Calculations with r2SCAN+rVV10 in VASP are used to find the biaxial strain in the (0001) plane at which the volume per atom of ZrMoTeSe3 (P3m1) equals 23.853 Å³ to within 0.040 Å³. Only -2.4, -1.6, -0.8 and 0 % are available as settings for the runs.

A first run at 0 % gives a value of 24.114 Å³. The result so far is too high, and stretching a crystal usually gives it more volume. On that basis the search continues with −1.6 %, which returns 23.555 Å³. A straight line through the last two runs reaches the target at about −0.75 %. The nearest available setting, −0.8 %, gives 23.844 Å³. The search ends here, since the result is close enough to the target. Total: three runs.